# Locating a desired density of states near the Fermi level among films with (010) faces

Among 12 films with (010) faces, we searched for one with a density of states near the Fermi level of 0.40 states/eV per atom, within 0.02 states/eV per atom, calculating the density of states near the Fermi level with PBEsol in Quantum ESPRESSO for one candidate at a time. Prior calculations supplied the mean nearest-neighbour distance for the candidates, which is tabulated as follows.

| candidate | crystal structure | film | mean nearest-neighbour distance (Å) |
|---|---|---|---|
| TiVS2(010) | Pmc2_1 | 17.4 Å | 2.326 |
| HfTi2CN2(010) | Imm2 | 4.3 Å | 2.090 |
| CoNiSi(010) | Pnma | 7.3 Å | 2.266 |
| PdPtGe2(010) | Pmn2_1 | 17.2 Å | 2.484 |
| HfTa3(010) | Cmmm | 11.8 Å | 2.818 |
| TiWAsP(010) | Imm2 | 9.9 Å | 2.441 |
| RuWO4(010) | Cmmm | 10.3 Å | 1.942 |
| NbSb2(010) | C2/m | 3.6 Å | 2.653 |
| NiSi(010) | Pmmn | 11.4 Å | 2.306 |
| Zr2HfAl3Ni3(010) | Amm2 | 11.8 Å | 2.524 |
| ZrHf4N5(010) | Immm | 4.5 Å | 2.206 |
| Hf2TiMoC4(010) | C2/m | 6.3 Å | 2.063 |

For films with (010) faces, earlier results indicated that the density of states near the Fermi level was mostly higher when the mean nearest-neighbour distance was larger. The choice of candidates followed this trend.

1. We began with NbSb2(010), which gave 0.70 states/eV per atom.
2. To lower the result, we selected TiWAsP(010), whose mean nearest-neighbour distance of 2.441 Å was smaller, and obtained 0.51 states/eV per atom.
3. From a straight line through the two latest results, the target was expected near a mean nearest-neighbour distance of 2.318 Å. We therefore calculated TiVS2(010), with 2.326 Å, and obtained 0.66 states/eV per atom.
4. Against the expected tendency, TiVS2(010) gave a value further from the target. The mean nearest-neighbour distance was therefore not the only factor, and the search went on. As the result was too high, HfTi2CN2(010) followed, with a smaller mean nearest-neighbour distance of 2.090 Å. It gave 0.46 states/eV per atom.
5. A linear estimate based on the last two results gave a mean nearest-neighbour distance of about 2.019 Å. The candidate Hf2TiMoC4(010), with 2.063 Å, was closest and resulted in 0.40 states/eV per atom.

This crystal was therefore identified as the one sought, and the search ended after five runs.